Which of these 12 crystals that contain cadmium has an elastic constant C33 of 136.9 GPa, to within 2.0 GPa? We find out by calculating candidates one after another with PET-OMAD-S in UPET. The volume per atom for each candidate is already known from earlier calculations:

```
candidate,structure,volume per atom (Å³)
Mg2Zn3CdSe5S,P3m1,23.95
SrCd2Sb2,P-3m1,29.55
BaCd2Sb2,P-3m1,31.42
MgCdTe2,R3m,33.78
Zn4CdS5,R3m,20.26
CdPb4Te5,I4/m,32.09
Mg2Cd4Te3Se3,P3m1,30.63
Na2CdSnTe4,I-42m,29.66
CsCdSb,P4/nmm,35.26
Cd2TeS,P-4m2,29.20
Cd4Se3S,P-4m2,27.25
VInCd2As4,I-4,25.90
```

Within crystals that contain cadmium, the elastic constant C33 is mostly lower when the volume per atom is larger, based on earlier results. We lean on that here.

Starting with Na2CdSnTe4, we get an elastic constant C33 of 51.5 GPa.

Below target, so on to Zn4CdS5, where the volume per atom is smaller (20.26 Å³). It gives 137.7 GPa.

This crystal fits the requirement, which wraps up the search after two runs.